### Locating a chosen band gap within crystals of three elements

The aim of this search is a band gap of 7.463 eV within 0.200 eV among 12 crystals of three elements. The band gap of each candidate was calculated individually with HSE06@PBE in GPAW. Prior to these calculations, the crystal structures were relaxed with PBE.

For all candidates, the mean atomic mass is known beforehand. The values are listed below.

```
candidate  structure  mean atomic mass (u)
HfSiO4        Pmc2_1                 45.10
Al2CdSe4      spinel                 68.89
AlP3O9            Cc                 20.30
B2SbP           P3m1                 43.59
LiIO3           P6_3                 36.37
SnSiO4        Pmn2_1                 35.13
Zn2SeS        Pmn2_1                 60.45
Li4Cl3F        Pm-3m                 19.14
KLiO        P6_3/mmc                 20.68
SnSiO4        C222_1                 35.13
LiGaSe2         Ama2                 58.65
GeSn5O6           Cm                 63.51
```

I picked the next candidate using a trend seen in earlier results for crystals of three elements, where those with a higher mean atomic mass mostly have a smaller band gap. Starting with B2SbP, I obtain 0.961 eV. To raise the result, I turned to Li4Cl3F, which has a lower mean atomic mass of 19.14 u. Its result is 7.331 eV. This crystal is therefore the one I was looking for.